Here we search for the shear strain between [001] and [010] that brings the mean nearest-neighbour distance of Pd5PtSn8 (P2/m) to 2.709 Å within 0.001 Å, using r2SCAN in VASP 6.6.1. We can only run the calculation at the following settings: 0, +1.2, +2.4 and +3.6 %.

We begin with 0 %, which gives 2.717 Å. With the first run at one end of the range giving too high a value, the search can only continue toward the other end. The next step is +1.2 %, which yields 2.714 Å.

A linear estimate from the last two runs puts the target near +3.2 %. We run at +3.6 %, the closest available setting, and get 2.704 Å. Fitting a straight line through the last two results gives about +2.4 %. The next run is at +2.4 %, as close as we can get, and it gives 2.709 Å. This meets the target: at +2.4 % the result is 2.709 Å, within range of 2.709 Å, after four runs.